Aim of these runs: find the biaxial strain in the (001) plane at which the density of La3NbO7 (Cmcm) comes to 6.12 g/cm³ within 0.01 g/cm³. Method: PET-OMat-S+D3(BJ), program: UPET. My calculations are restricted to 0, +1, +2 and +3 %, so the answer has to come from those runs.

First run at 0 %: 6.29 g/cm³. The last result is too high, and stretching a crystal usually lowers its density. I therefore chose +1 % as the next setting. Result: 6.20 g/cm³.

From a straight line through the last two runs the target should lie at about +1.9 %. At +2 %, the closest I can use, I get 6.12 g/cm³. The result matches the target of 6.12 g/cm³ closely enough, so I end the search.